Finding the pressure that gives Al4SbPS3 (P-6m2) the wanted volume per atom

The aim is to locate the pressure for which Al4SbPS3 (P-6m2) has a volume per atom of 18.575 Å³, accurate to 0.090 Å³, and UPET 0.3.1 calculations at the PET-OMat-S+D3(BJ) level serve this purpose. Calculations are available only at 0, 2, 4 and 8 GPa, so the answer has to be drawn from these settings.

Starting at 2 GPa, one obtains 19.847 Å³. The result so far was too high, and since pressure lowers the volume per atom, the next run used 4 GPa, which gave 19.369 Å³. A straight line through the last two runs reaches the target at about 7.3 GPa, and the nearest available setting, 8 GPa, gives 18.547 Å³. This value is within the tolerance of the target, so no further runs were needed, and the search was complete after three runs.